## Finding one of the crystals that contain lithium with the wanted formation energy

Our aim was to identify, among 14 crystals that contain lithium, a crystal with a formation energy of -0.923 eV/atom to within 0.060 eV/atom. Each candidate's formation energy was calculated in turn with PBE in VASP 6.6.1. For each of the candidates, the mean nearest-neighbour distance is available from previous calculations, as shown below.

| candidate | mean nearest-neighbour distance (Å) |
|---|---|
| Li8CoSe6 (P6_3cm) | 2.48 |
| Li3Al2 (R-3m) | 2.73 |
| Li2MnCl4 (I4/mmm) | 2.52 |
| Li2WSnS6 (R3) | 2.40 |
| LiCuSi (P-62m) | 2.47 |
| CaLi4B2O6 (Pnnm) | 1.64 |
| Li3TaTe4O12 (P1) | 1.91 |
| LiCuCl2 (R-3m) | 2.57 |
| K2LiP (Cmcm) | 2.88 |
| Li8IrO6 (P6_3cm) | 1.94 |
| Li2CdSiS4 (I-4) | 2.28 |
| Li6Hf2Se7 (C2/c) | 2.60 |
| Li4InAgSn2 (R-3m) | 2.83 |
| Li2GaPTe (P4/mmm) | 2.58 |

For crystals that contain lithium, previous results indicate that the formation energy tends to be higher where the mean nearest-neighbour distance is larger, and the choice of the next candidate followed this trend.

1. For Li8IrO6, the first candidate, the formation energy turned out to be -1.581 eV/atom.
2. As that fell short of the target, Li2CdSiS4 followed, a crystal with a larger mean nearest-neighbour distance (2.28 Å), and it gave -0.979 eV/atom.

With this result the sought crystal had been found, and no further candidates were examined.